The task was to find the strain along [001] under uniaxial stress that brought the minimum direct gap of RbKHgO2 (I4mm) to 2.52 eV, within 0.01 eV. Each run was an MS2 calculation done in GPAW 26.7.0. All structures had been relaxed with PBE before we ran the calculations described here. We restricted ourselves to -2.4, -1.2, 0, +1.2 and +2.4 %, because no calculations could be carried out at any other setting.

Our first run was at 0 %. It gave 2.44 eV. That was too low. To learn which way the value changed, we ran a second calculation at +1.2 %, which gave 2.40 eV. Using a linear estimate from the last two runs, we expected the target at about −2.4 %. The run at −2.4 %, the nearest available setting, gave 2.52 eV. That was close enough, and the search ended here.